# Step by step: reaching a chosen volume per atom in SnPb4S5 (I4/mmm) by changing the pressure

Here we search for the pressure that gives SnPb4S5 (I4/mmm) a volume per atom of 26.7 Å³, with a tolerance of 0.2 Å³, by running SevenNet-0 calculations in SevenNet 0.13.0. Runs are available at 0, 2, 4 and 8 GPa and at no other settings.

Our starting point is 2 GPa, which gives 25.7 Å³. The result is too low, and pressure lowers the volume per atom. Following that, we choose 0 GPa for the next run and obtain 26.7 Å³. This result is close enough to the target, so the search stops after two runs.